Search among crystals of space group R-3m for a set maximum zone-centre phonon frequency without LO shift

Target: a maximum zone-centre phonon frequency without LO shift of 398.03 cm⁻¹, within 60.00 cm⁻¹, for one of 12 crystals of space group R-3m. Calculations are done one at a time with PBEsol in VASP. The table below gives the mean nearest-neighbour distance of the candidates as found in earlier calculations.

| candidate | mean nearest-neighbour distance (Å) |
|---|---|
| Tl2BrCl | 3.1966 |
| Cs2CdS2O6 | 1.8982 |
| Sc2GaInN4 | 2.2156 |
| CaGe2 | 2.7109 |
| Mg2Ni3N | 2.3058 |
| Cs2HgS2O6 | 1.9080 |
| Cu | 2.5178 |
| Cs2ZnS2O6 | 1.8745 |
| LiAgH2 | 1.7498 |
| GaInO2 | 2.0662 |
| KHF2 | 1.5210 |
| LaCuS2 | 2.2919 |

Guide for the choice: in earlier results for crystals of space group R-3m, a larger mean nearest-neighbour distance mostly comes with a lower maximum zone-centre phonon frequency without LO shift. For Cu, taken first, the maximum zone-centre phonon frequency without LO shift is 235.18 cm⁻¹. The result lies below the target. The next candidate therefore has a smaller mean nearest-neighbour distance: Mg2Ni3N, at 2.3058 Å, which gives 427.85 cm⁻¹. That matches. Search done after two runs.